### A wanted mean nearest-neighbour distance for Al4Ga2Sb3N3 (P3m1) by adjusting the pressure

Sought: the pressure that brings the mean nearest-neighbour distance of Al4Ga2Sb3N3 (P3m1) to 2.2024 Å, within 0.0007 Å. Each run uses r2SCAN+rVV10 in VASP. The choice is limited to 0, 0.5, 1, 1.5 and 2 GPa, since calculations are possible at these settings and at no others.

First, 0 GPa: the run gives 2.2096 Å.

It is known that pressure usually brings the atoms closer together. Because the current value is too high, the next run used 1 GPa and obtained 2.2029 Å. That result is within the tolerance, and the search stops after two runs.